Search among films that contain aluminium for a given minimum direct gap

Goal: which of 12 films that contain aluminium has a minimum direct gap of 0.4 eV, within 0.1 eV? Minimum direct gap calculated one candidate at a time, with PBEsol in the unnamed code. The table lists the mean nearest-neighbour distance for each candidate. These values come from earlier calculations.

| candidate | crystal structure | film | mean nearest-neighbour distance (Å) |
|---|---|---|---|
| AlP(11-20) | wurtzite | 9.7 Å | 2.34 |
| AlGa3PN3(010) | Cm | 5.0 Å | 1.93 |
| GaAlP2(110) | I-42d | 7.7 Å | 2.33 |
| AlGaInP3(110) | C222_1 | 15.9 Å | 2.37 |
| AlBiO3(11-20) | R3c | 5.4 Å | 1.87 |
| Al2TeC(11-20) | R3m | 9.0 Å | 2.10 |
| AlN(110) | zinc blende | 4.6 Å | 1.82 |
| NbAlO4(100) | P2_1 | 4.9 Å | 1.84 |
| AlInAs2(11-20) | R3m | 8.3 Å | 2.49 |
| AlGa2BAs4(11-20) | P3m1 | 5.8 Å | 2.29 |
| ScAlGaN3(11-20) | P3m1 | 4.8 Å | 1.88 |
| AlIn2SbP2(100) | Imm2 | 8.4 Å | 2.49 |

Earlier results on films that contain aluminium: as the mean nearest-neighbour distance rises, the minimum direct gap mostly falls. A larger mean nearest-neighbour distance usually means a smaller minimum direct gap. This guides which candidate to try. Al2TeC(11-20) first. Result: 0.6 eV. The value is too high. With a larger mean nearest-neighbour distance of 2.29 Å, AlGa2BAs4(11-20) is next and gives 0.3 eV. The crystal we looked for is found. The search ends.